## Locating the strain along [11-20] under uniaxial stress at which GaP (wurtzite) attains a given band gap

Using PBE in the unnamed code, we determined the strain along [11-20] under uniaxial stress required for the band gap of GaP (wurtzite) to equal 1.30 eV within 0.01 eV. Runs are available at -1.2, 0, +1.2 and +2.4 % and at no other settings.

We began at 0 %, which yielded 1.28 eV.

The value is too low, and one point alone does not indicate the direction of the trend. A second run at -1.2 % gave 1.30 eV. With this value inside the tolerance, the search was concluded.